We look for the biaxial strain in the (001) plane that brings the density of Fe (bcc) to 8.168 g/cm³, within 0.020 g/cm³, using SevenNet-l3i5 calculations in SevenNet 0.13.0. The accessible settings are limited to -3, -1.5, 0, +1.5 and +3 %.

The first run, at 0 %, gives 8.075 g/cm³. The result so far is too low. As stretching a crystal usually lowers its density, the search moves to −1.5 %, which yields 8.159 g/cm³. That is within the tolerance. The search stops here, after two runs.